# Tuning the volume per atom of Ga2TeSe (P-3m1) by varying the biaxial strain in the (0001) plane

The aim was a volume per atom of 28.54 Å³ for Ga2TeSe (P-3m1), within 0.06 Å³, by varying the biaxial strain in the (0001) plane. Calculations used PBE+D3(BJ) in GPAW 26.7.0. Only 0, +1.2, +2.4 and +3.6 % are available as settings for the runs.

The first run, at +1.2 %, gives 27.73 Å³. The current result is too low. Because stretching a crystal usually gives it more volume, the search moved to +2.4 %, which gave 28.11 Å³. A straight line through the last two runs points to about +3.8 %. The run at +3.6 %, the nearest setting, gives 28.56 Å³. This lies within the tolerance, which ends the search after three runs.